## Share of W replaced by Nb as a means of adjusting the density of Ta3W5 (Pmmm)

The question was at which share of W replaced by Nb the density of Ta3W5 (Pmmm) comes to 18.418 g/cm³, within 0.300 g/cm³. We answered it with r2SCAN calculations in GPAW 26.7.0. Only the settings 0, 20, 60, 80 and 100 % can be computed.

The initial run at 20 % resulted in 16.845 g/cm³. Since one run alone gives no direction and the value was too low, a second run followed at 0 %. It yielded 18.259 g/cm³. This lies within the tolerance of the target value. No further runs are needed.